# Selecting from crystals that contain antimony by formation energy

The target is a formation energy of -1.4430 eV/atom, with a tolerance of 0.0600 eV/atom. We compute candidates from 11 crystals that contain antimony one after the other, using PBEsol in VASP.

The mean atomic mass is already known for every candidate. The table lists it:

| candidate | mean atomic mass (u) |
|---|---|
| RbSn2Sb3O12 (R-3) | 48.9 |
| FeNiSbBr (P3m1) | 79.1 |
| Ga5InSb5P (Pmm2) | 91.9 |
| Al2BSbAs2 (P3m1) | 56.1 |
| Ga4In4BiSb3As4 (R3m) | 100.8 |
| InBiSbAs (R3m) | 130.1 |
| GaGeSbS4 (I-4m2) | 56.1 |
| Cr2SbAs (Pmn2_1) | 75.2 |
| LaSc2SbO6 (R32) | 44.7 |
| Al2GaInSb2AsP (Cm) | 73.5 |
| Al6Sb3As2P (P31m) | 59.0 |

Earlier results for crystals that contain antimony show that those with a higher mean atomic mass mostly have a higher formation energy. This guides the choice of the next candidate.

1. The first candidate is LaSc2SbO6, and its formation energy comes out as -2.9525 eV/atom.
2. Too low. Next comes Ga5InSb5P, with a higher mean atomic mass of 91.9 u. We obtain -0.1115 eV/atom.
3. From a linear estimate through the last two points, the target lies at a mean atomic mass of about 69.8 u. Al2GaInSb2AsP, at 73.5 u, comes closest and returns -0.1956 eV/atom.
4. Since the result is too high, we go to a lower mean atomic mass: RbSn2Sb3O12, at 48.9 u, gives -1.4205 eV/atom.

That is within the tolerance, so the search has found its crystal.